### Which biaxial strain in the (0001) plane brings the mean nearest-neighbour distance of LaLuO3 (P3m1) to a set value?

Which biaxial strain in the (0001) plane gives LaLuO3 (P3m1) a mean nearest-neighbour distance of 2.2751 Å, to within 0.0007 Å? Runs with MACE-MPA-0 in MACE 0.3.16 settle the question. You can run the calculation only at -1.2, 0, +1.2 and +2.4 %.

You start at 0 % and obtain 2.2788 Å.

So far the result is too high. We know that stretching a crystal usually moves its atoms apart. This tells us which side to search, and the next run uses -1.2 %, which gives 2.2751 Å.

The value is within the tolerance, and the search ends after two runs.